Finding the volume per atom at which HfB (rock salt) reaches a target pressure

This section asks which volume per atom gives HfB (rock salt) a pressure of -3 GPa, within 1 GPa, and answers it with PBE+D4 calculations in VASP. Calculations can be done at 12.326, 13.806, 14.105 and 14.381 Å³ and at no other setting.

The search begins at 14.381 Å³, with a result of -6 GPa. It is known that a smaller volume means a higher pressure. With the current value too low, the search continues at 14.105 Å³, which yields -3 GPa. With this value the target of -3 GPa is met, and no further run is needed.